Candidates are taken from 9 crystals that contain yttrium and calculated one by one with UPET at the PET-OMAD-S level, until one has a linear thermal expansion coefficient at 300 K within 0.50 ×10⁻⁶/K of 15.88 ×10⁻⁶/K.

The table lists the shear modulus of every candidate, taken from earlier calculations.

```json
[
  {"candidate": "YPO4", "structure": "I4_1/amd", "shear modulus (GPa)": 65.3},
  {"candidate": "YRh", "structure": "CsCl type", "shear modulus (GPa)": 31.4},
  {"candidate": "Y4As3P", "structure": "Pm-3m", "shear modulus (GPa)": 49.4},
  {"candidate": "YCu2Pb", "structure": "Heusler", "shear modulus (GPa)": 27.5},
  {"candidate": "Y3ScPt4Sb4", "structure": "P-43m", "shear modulus (GPa)": 51.4},
  {"candidate": "Y2Si2O7", "structure": "C2/m", "shear modulus (GPa)": 59.3},
  {"candidate": "YVO4", "structure": "I4_1/amd", "shear modulus (GPa)": 49.5},
  {"candidate": "RbYS2", "structure": "R-3m", "shear modulus (GPa)": 27.2},
  {"candidate": "YOs2Si2", "structure": "I4/mmm", "shear modulus (GPa)": 78.2}
]
```

Trend used for selection, valid for crystals that contain yttrium: a higher shear modulus usually goes with a smaller linear thermal expansion coefficient at 300 K, according to earlier results. Candidate 1: YPO4, result 4.66 ×10⁻⁶/K. Since the value is below the target, YCu2Pb is chosen for its lower shear modulus (27.5 GPa). Result: 20.52 ×10⁻⁶/K. This is too high, so a crystal with a higher shear modulus is next: Y4As3P, with 49.4 GPa. It gives 7.01 ×10⁻⁶/K. Fitting a straight line to the last two points gives a shear modulus of about 35.0 GPa. YRh, at 31.4 GPa, is the nearest match left. It yields 10.65 ×10⁻⁶/K. The search ended without a match. Based on the results so far and the rule that guided the search, the wanted crystal should have a shear modulus between 27.5 GPa and 31.4 GPa. None of the untried candidates lies in that range. The closest result was that of YCu2Pb, at 20.52 ×10⁻⁶/K.